## Determination of the biaxial strain in the (0001) plane that yields a target density in Ag2O (CdI2 type)

For Ag2O (CdI2 type), the biaxial strain in the (0001) plane is sought that yields a density of 8.821 g/cm³, with a tolerance of 0.010 g/cm³. Answers are obtained from r2SCAN calculations carried out with VASP 6.6.1. The set of settings at which runs were possible comprises 0, +1.5, +3 and +4.5 % and no others.

We begin at 0 %, which gives 9.011 g/cm³. The value obtained so far is too high. Since stretching a crystal usually lowers its density, the next run used +1.5 %, which gave 8.910 g/cm³.

From a linear estimate through the last two points, the target is expected near +2.8 %. We therefore run at +3 %, the closest available setting, and obtain 8.822 g/cm³. The value thus meets the target of 8.821 g/cm³ within the stated tolerance, and the search ends here after three runs.